# Screening films that contain aluminium for a target ionisation energy

We looked for a crystal with an ionisation energy of 5.294 eV, give or take 0.060 eV, among 12 films that contain aluminium. Candidates were calculated one by one with PBEsol+D3 in GPAW. The structures used here come from an earlier relaxation with PBE. The table below lists the band gap of each candidate, as found in earlier calculations.

| candidate | crystal structure | film | band gap (eV) |
|---|---|---|---|
| GaAlAs2(11-20) | – | 10 Å, As at the surface | 0.78 |
| Al5Ga5As6P4(11-20) | – | 10 Å, P at the surface | 0.79 |
| AlIn2AsP2(11-20) | P3m1 | 8.3 Å | 1.39 |
| GaAlP2(100) | P-4m2 | 13.6 Å | 0.96 |
| Al2PN(11-20) | P3m1 | 8.7 Å | 1.03 |
| GaAlN2(100) | Pmn2_1 | 9.5 Å | 2.33 |
| Al5Ga5Sb4As6(11-20) | – | 10 Å, Sb at the surface | 0.34 |
| LiAlO2(001) | P4_12_12 | 9.4 Å | 3.77 |
| AlGa3As2P2(010) | Cm | 4.0 Å | 1.86 |
| AlGaInAs3(11-20) | P3m1 | 4.2 Å | 1.68 |
| Al2O3(0001) | R-3c | 8.7 Å | 4.70 |
| Al3Ga3Sb3As2P(10-10) | P31m | 12.5 Å | 0.62 |

In earlier results for films that contain aluminium, the ones with a larger band gap have mostly had a higher ionisation energy too. We use this to pick the next candidate.

First up is Al5Ga5Sb4As6(11-20). Its ionisation energy comes out at 4.665 eV. That is too low, so next comes a crystal with a larger band gap: AlGa3As2P2(010), at 1.86 eV. It gives 5.468 eV. The last two results, joined by a straight line, point to a band gap near 1.53 eV. Of the remaining crystals, AlIn2AsP2(11-20) fits best (1.39 eV). Its result is 5.273 eV. This crystal is the one we were after, and the search ends.